### Finding the share of Si replaced by Sn that gives SiGe (zinc blende) a target Young's modulus

At which share of Si replaced by Sn does the Young's modulus of SiGe (zinc blende) come to 151.2 GPa, within 3.0 GPa? To answer this, LDA calculations are run in CP2K at several settings. Only the settings 0, 25, 50, 75 and 100 % can be computed.

Starting at 75 %, the calculation returns 101.3 GPa. The value is too low. Since one run alone does not tell which direction raises it, a second run follows at 25 %, giving 130.1 GPa. Since the result moved toward the target but fell short, the next setting is 0 %, further in the same direction. It gives 149.9 GPa. That is close enough to the target of 151.2 GPa, and the search stops after three runs.